We look among 16 sulfur-doped crystals for one with a change in volume per atom of 4.4 %, within 0.2 %. The change in volume per atom is calculated with LDA in CP2K 2026.2, one candidate after another. Earlier calculations provide the distance to the site's neighbours of every candidate. These values are collected in the following table.

| candidate | crystal structure | defect | mean distance to neighbours (Å) |
|---|---|---|---|
| GeBi4Te7 | P-3m1 | S-doped, cell of 36 atoms | 2.7704 |
| GeBi2Te2Se2 | R3m | S-doped, cell of 28 atoms | 2.9953 |
| Al2B3As5 | R3m | S-doped, cell of 30 atoms | 2.3246 |
| AlGaPN | P3m1 | S-doped, cell of 36 atoms | 2.3118 |
| Si3N4 | I-43d | S-doped, cell of 28 atoms | 2.1032 |
| ZnGeP2 | P-4m2 | S-doped, cell of 32 atoms | 2.3856 |
| Ge3N4 | Fd-3m | S-doped, cell of 28 atoms | 2.2863 |
| Al2PN | R3m | S-doped, cell of 28 atoms | 2.4166 |
| GeBi2Te4 | R-3m | S-doped, cell of 28 atoms | 2.7579 |
| ZrPCl | P3m1 | S-doped, +0.8% biaxial strain in the (0001) plane, cell of 27 atoms | 2.5576 |
| HgSe | zinc blende | S-doped, cell of 54 atoms | 2.5442 |
| Ga3As2P | Pmm2 | S-doped, cell of 24 atoms | 2.4417 |
| P | Cmce | S-doped, cell of 24 atoms | 2.3115 |
| Ca3GeO | Pm-3m | S-doped, cell of 40 atoms | 2.5120 |
| GaIn5As5P | P3m1 | S-doped, cell of 36 atoms | 2.6103 |
| Ti2O | CdI2 type | S-doped, cell of 27 atoms | 2.2285 |

We know from earlier results that, within sulfur-doped crystals, a larger distance to the site's neighbours usually comes with a smaller change in volume per atom, and we let this guide the choice.

Our first calculation is for S-doped Ga3As2P, and the result is 0.6 %. To raise the value, the next candidate is S-doped Si3N4, with a smaller distance to the site's neighbours, namely 2.1032 Å. Its result is 4.5 %. This crystal therefore meets the target of 4.4 % within the tolerance, and the search ends after two runs.